**Minimum direct gap across crystals that contain selenium: finding a match to the target**

Among 11 crystals that contain selenium, I looked for one with a minimum direct gap of 0.9 eV (within 0.1 eV), calculating the candidates one after another with LDA (VWN) in FLEUR. The crystal structures were relaxed beforehand with PBE. The mean atomic mass, known beforehand for all candidates, is given in the table below.

| candidate | structure | mean atomic mass (u) |
|---|---|---|
| ZnSe | wurtzite | 72.18 |
| Mg4Se3S | Pm-3m | 45.77 |
| Sr3SiSe | P3m1 | 73.98 |
| Mg2SeS | P3m1 | 39.91 |
| LuYSe2F2 | R-3m | 76.64 |
| Sc2SeO2 | I4/mmm | 40.18 |
| ZnCdSe2 | P-4m2 | 83.93 |
| ZnCdSeS | Pmm2 | 72.21 |
| CaMnSe2 | I4_1/amd | 63.24 |
| Hg2Pb2Se3S | Pm | 135.57 |
| Cd2SeS | P3m1 | 83.96 |

The choice of candidates is guided by earlier results for crystals that contain selenium, in which a higher mean atomic mass has mostly gone together with a smaller minimum direct gap.

1. Mg4Se3S was calculated first and gives a minimum direct gap of 1.7 eV.
2. As the result lies above the target, the search continues with ZnSe, where the mean atomic mass is higher at 72.18 u, and obtains 0.9 eV.

This is the one we were after, which ends the search after two runs.